At which biaxial strain in the (001) plane does the minimum direct gap of Si3Sn (P-4m2) come to 0.52 eV, within 0.01 eV? This was determined from PBE calculations in CP2K 2026.2. Within this study, runs can be made at -0.8, 0, +0.8 and +1.6 % and at no other setting.

Starting from -0.8 %, we obtain 0.55 eV. +0.8 % was tried next, because the first run, made at the end of the range of settings, gave a value that was too high and left candidates on one side only. It gave 0.50 eV.

Linear estimation from the last two results places the target near +0.16 %, so we ran 0 %, which yields 0.52 eV. No further settings were tried, as this value falls within the tolerance. The search thus required three runs.